The question is which of 8 crystals that contain silver has a band gap of 1.0 eV, within 0.1 eV. The band gap is calculated with PBE in Quantum ESPRESSO, one candidate at a time. The table below lists the formation energy of each candidate. These values come from earlier calculations.

```
candidate   structure  formation energy (eV/atom)
LiAgH3            R3c                        0.06
In2NiCu2Ag      P-6m2                        0.10
YAgF4            R-3m                       -3.04
VAg3O4           C2/c                       -1.12
AlFeNiAg        F-43m                        0.00
GaAgSbCl          R3m                       -0.32
Rb3AgO2          R-3c                       -0.88
AlInAg2O4       P-6m2                       -1.41
```

Among crystals that contain silver, a higher formation energy usually goes with a smaller band gap. The search uses this to pick the next candidate.

The search starts with GaAgSbCl. The result is 0.4 eV.

This is too low. So a crystal with a lower formation energy is next: VAg3O4, with -1.12 eV/atom. It gives 1.0 eV.

This crystal is the one that was searched for.